This report covers a search among 11 crystals of space group R3m for a density of states near the Fermi level of 0.381 states/eV per atom within 0.020 states/eV per atom. Each candidate is calculated separately with LDA in VASP.

The volume per atom of each candidate is known from earlier calculations and is listed below.

| candidate | volume per atom (Å³) |
|---|---|
| AlGa4Bi3P2 | 26.150 |
| InB3Sb4 | 21.024 |
| Cu3AsSe3S | 19.678 |
| In4Sb2AsN | 27.024 |
| GaInBi2 | 33.759 |
| Hf2NbCr2N5 | 9.765 |
| ZrTiSi | 18.537 |
| SiGe2Sn | 24.216 |
| TaCuWMo3 | 15.138 |
| InBSbAs | 20.402 |
| NbSeS | 19.453 |

In earlier results for crystals of space group R3m, volumes per atom and densities of states near the Fermi level mostly moved in opposite directions: a larger volume per atom, a lower density of states near the Fermi level. This trend guides the selection here.

The search begins with InB3Sb4, for which the result is 0.302 states/eV per atom. This is too low, so a crystal with a smaller volume per atom is next: NbSeS, with 19.453 Å³. It gives 0.842 states/eV per atom. A straight line through the two latest points meets the target near a volume per atom of 20.794 Å³, so InBSbAs (20.402 Å³) is chosen. Result: 0.366 states/eV per atom. The search ends here with this crystal. Total: three runs.